Calculations with PET-OMat-S+D3(BJ) in UPET 0.3.1 serve to find the strain along [11-20] under uniaxial stress at which the volume per atom of Cu5AgCl6 (P3m1) equals 19.652 Å³ within 0.006 Å³. Calculations are available only at -1.5, -0.75, 0, +0.75 and +1.5 %.

The first run, at 0 %, gives 19.695 Å³. The result is too high, and because stretching a crystal usually gives it more volume, the search moves to -0.75 %, where the value is 19.666 Å³. The direction was right but the step too small, so -1.5 % is tried next, giving 19.635 Å³. Neither -1.5 % nor -0.75 %, adjacent among the available settings, gives a result within the tolerance, although the target of 19.652 Å³ lies between them. The better of the two is -0.75 %, with 19.666 Å³. A straight line through both results meets the target at roughly -1.09 %.